The aim is to establish, by PET-MAD-S 1.6 calculations in UPET, the pressure at which the mean nearest-neighbour distance of K2AgWBr6 (Fm-3m) equals 2.77 Å to within 0.01 Å. For this study, calculations are possible at 0, 1, 2 and 4 GPa and at no other setting.

The first run, at 0 GPa, gives 2.84 Å.
It is known that pressure usually brings the atoms closer together. As the present value is too high, the next run uses 2 GPa, which returns 2.79 Å.
That was in the right direction but short of the target. Going further, to 4 GPa, gives 2.76 Å.
That lies within tolerance, and no further runs are needed.